# Dependence of the density of ZnTe (zinc blende) on biaxial strain in the (001) plane

Problem: find the biaxial strain in the (001) plane at which the density of ZnTe (zinc blende) reaches 5.562 g/cm³ within 0.006 g/cm³. The density is calculated with Stillinger-Weber in LAMMPS 22 Jul 2025. The set of permitted settings is restricted to -0.8, 0, +0.8 and +1.6 %.

The first run, at 0 %, gives 5.644 g/cm³. The setting +0.8 % is chosen next, since the value so far is too high and stretching a crystal usually lowers its density. The calculation at +0.8 % gives 5.604 g/cm³.

From the last two runs a linear estimate gives about +1.64 %, so the next run is at +1.6 %, the nearest setting to it. It returns 5.565 g/cm³. The deviation from 5.562 g/cm³ is within the tolerance. The search is complete after three runs.